Runs with PBE in CP2K are used to find the share of Ba replaced by Sr that brings the band gap of BaZrO3 (cubic perovskite) to 3.19 eV, within 0.01 eV. The choice is limited to 0, 33.3, 66.7 and 100 %, since runs are possible only there.

The first run, at 0 %, gives 3.07 eV.

Too low at the end of the range: the first run leaves only one side to search. Running 33.3 % next gives 3.12 eV.

Through the last two results, a straight line meets the target at about 80 %, so the next run is at 66.7 %. It gives 3.19 eV.

The target is reached at 66.7 %, where the value is 3.19 eV.